Which of 12 crystals that contain scandium has a maximum zone-centre phonon frequency without LO shift of 245.51 cm⁻¹, within 30.00 cm⁻¹? The maximum zone-centre phonon frequency without LO shift is calculated with PET-OMat-S in UPET, one candidate at a time.

For each candidate, previous calculations provide the bulk modulus, as shown below.

```
candidate,structure,bulk modulus (GPa)
ScAlB2N4,Pm,169.2
ScRe2SiC,Cmcm,208.0
Sc4Al3InN8,C2/m,199.2
Y3Sc4InN8,Pmmm,165.3
ScZnAsSe,R3m,50.8
Sc6SiSnB,P-6,78.0
ScTaO4,I4_1md,192.8
ScAl2GaN4,Cm,166.6
Sc2V2CuPt,P4/mmm,96.2
Sc2AlBiO6,R3,159.1
La2ScFeO6,Pm,87.8
Sc5GaN6,P-6m2,156.9
```

Earlier results for crystals that contain scandium show that those with a higher bulk modulus mostly have a higher maximum zone-centre phonon frequency without LO shift. This guides the choice of candidates. The calculation for ScRe2SiC, the first candidate, gives a maximum zone-centre phonon frequency without LO shift of 929.40 cm⁻¹. Since the result is too high, Sc6SiSnB is chosen next for its lower bulk modulus of 78.0 GPa. The result is 425.84 cm⁻¹. The value lies above the target. The next candidate has a lower bulk modulus: ScZnAsSe, at 50.8 GPa, which gives 259.95 cm⁻¹. This matches the target of 245.51 cm⁻¹ within the tolerance, so the search is complete.